Goal: an in-plane stress of 2.13 GPa for Y3InC (Pm-3m), within 0.40 GPa, by choosing the biaxial strain in the (110) plane. Method: PBEsol, run in CP2K. Runs are available only at -2.4, -1.2, +1.2 and +2.4 %.

We begin at −2.4 %. The result is −4.81 GPa. At this point the value is too low. A known fact helps here: more stretching needs more tensile stress. It points the search toward +1.2 %. The value for +1.2 % is 2.20 GPa. The result is close enough to 2.13 GPa. The search is complete after two runs.